### Finding a crystal with a chosen volume per atom among crystals that contain boron

I want to find, among 11 crystals that contain boron, one with a volume per atom of 9.2 Å³, within 0.3 Å³. I compute the candidates one after another with PET-OMAD-S in UPET. The mean atomic mass is already known for each candidate:

| candidate | structure | mean atomic mass (u) |
|---|---|---|
| Al3B2P5 | Imm2 | 26 |
| Nb3B3N8 | P-6 | 30 |
| AlB3Sb4 | P-43m | 68 |
| Sc3In2BN6 | P3m1 | 38 |
| Nb3B2 | P4/mbm | 60 |
| ScBN2 | C2/m | 21 |
| VWB2 | Amm2 | 64 |
| Ta3B2C | Amm2 | 96 |
| InB2AsN2 | Cm | 40 |
| Mg2InB6 | P6/mmm | 25 |
| Al5B2N7 | R3m | 18 |

Earlier results for crystals that contain boron show that those with a higher mean atomic mass mostly have a larger volume per atom. I use this to guide the choice of the next candidate.

Run 1: VWB2, with a volume per atom of 9.6 Å³. With the result above the target, I go to a lower mean atomic mass and calculate InB2AsN2 (40 u). It gives 16.1 Å³. The result for InB2AsN2 went against the expected direction, so the mean atomic mass is not all that matters. I carry on with the search. With the result above the target, I go to a lower mean atomic mass and calculate Al5B2N7 (18 u). It gives 9.2 Å³. The result is close enough to 9.2 Å³, so this crystal is my answer.